To find the thickness of a film with (110) faces that gives BN (zinc blende) an ionisation energy of 7.99 eV (within 0.01 eV), I ran GPAW 26.7.0 with PBE0@PBE at several settings. The structures were relaxed with PBE before these calculations. The calculations can only be done at 5.1, 9, 12.8 and 16.6 Å, so those are the values to pick from.

At 12.8 Å, the result was 7.97 eV. That was below the target, and one run can't show the direction. A second run at 5.1 Å gave 7.80 eV. The value moved away from the target, so I turned around. A run at 16.6 Å gave 7.99 eV. This lies within the tolerance of the target. The search took three runs.